For NbN (WC type), I searched for the share of Nb replaced by Mo that gives a lattice parameter c of 2.859 Å within 0.001 Å, using HSE06 in the unnamed code. Only 0, 5.56, 12.5 and 25 % can be run, and nothing in between.

First run, at 12.5 %: 2.846 Å. Below the target, and one run cannot tell which way to move. At 0 %: 2.859 Å. That is close enough to 2.859 Å to be within the tolerance, so no further runs are needed.